Of 12 crystals that contain lanthanum, one is sought whose formation energy comes to −2.431 eV/atom, within 0.090 eV/atom. Each candidate is calculated in turn with r2SCAN in the unnamed plane-wave code. The table gives the volume per atom of the candidates, known from earlier calculations.

\begin{tabular}{lr}
\hline
candidate & volume per atom (Å³) \\
\hline
LaLuZr2O7 (Imma) & 13.582 \\
LaVO4 (I4\_1/amd) & 15.202 \\
KLaTi2O6 (P4/mmm) & 11.924 \\
LaZrN2 (R-3m) & 14.618 \\
LaLuS3 (Pnma) & 24.357 \\
LaTiO3 (P3m1) & 13.252 \\
LaTeF (P6\_3mc) & 28.216 \\
La2Y2Al2O9 (P3m1) & 13.048 \\
LaHfN2 (R-3m) & 14.308 \\
LaYTa2O8 (C2) & 13.038 \\
La7Co3 (P6\_3mc) & 27.236 \\
La4O (Pm-3m) & 28.161 \\
\hline
\end{tabular}

Earlier results for crystals that contain lanthanum show that those with a larger volume per atom mostly have a higher formation energy. This guides the choice among the candidates.

The calculation for La2Y2Al2O9 comes first and yields −3.191 eV/atom. The value is too low. With a larger volume per atom of 15.202 Å³, LaVO4 is next and gives −3.288 eV/atom. The rule of thumb fails for LaVO4, whose result moved away from the target. The volume per atom does not settle the matter alone. To raise the result, a crystal with a larger volume per atom is taken: LaLuS3 (24.357 Å³). Its result is −2.474 eV/atom. The result lies within the tolerance, so this crystal is the one sought. The search took three runs.